## Tuning the change in volume per atom of GaRu (CsCl type) by pressure

The question is which pressure brings the change in volume per atom of GaRu (CsCl type) to -2.94 %, within 0.10 %. It is answered with PET-MAD-S 1.6 in UPET 0.3.1. Values are available at 1.5, 3, 4.5 and 6 GPa. Other settings have no entries.

The search begins at 4.5 GPa, with a result of -2.27 %. This is above the target, and the direction is not yet known. The next run is at 1.5 GPa and gives -0.79 %. The last two runs give a linear estimate of about 5.9 GPa. The next run is at 6 GPa, the nearest available setting. It gives -2.96 %. This matches the target of -2.94 % within the tolerance. The search stops after three runs.

The table below lists all runs described above, in the order they were made.

```
pressure (GPa)  change in volume (%)
4.5                            -2.27
1.5                            -0.79
6                              -2.96
```